Which of 9 crystals of space group P2/m has a mean nearest-neighbour distance of 2.598 Å, within 0.050 Å? We calculate the mean nearest-neighbour distance one candidate at a time with MACE-MPA-0+D3(BJ) in MACE. The following table gives the known mean atomic mass for each candidate.

| candidate | mean atomic mass (u) |
|---|---|
| ZrHf2SnS8 | 68.6 |
| ZrPtS4 | 69.1 |
| ZrHfS4 | 66.3 |
| AgAsH4O4 | 25.1 |
| Al4Se3S3 | 44.1 |
| LiInBi4Sb4Te14 | 134.6 |
| HfSnSe2S2 | 86.5 |
| Mg4HfSnO8 | 37.3 |
| MgZnH4O4 | 15.8 |

Earlier results for crystals of space group P2/m show that those with a higher mean atomic mass mostly have a larger mean nearest-neighbour distance, and this guides the choice. For Mg4HfSnO8, the first candidate, we get 2.042 Å. To bring the value up, we take ZrPtS4, a crystal with a higher mean atomic mass of 69.1 u. The result is 2.455 Å. A linear estimate from the last two results suggests a mean atomic mass of roughly 80.1 u. The closest remaining candidate is HfSnSe2S2, with 86.5 u, whose calculation yielded 2.599 Å. With this result the crystal matches 2.598 Å, and the search stops after three runs.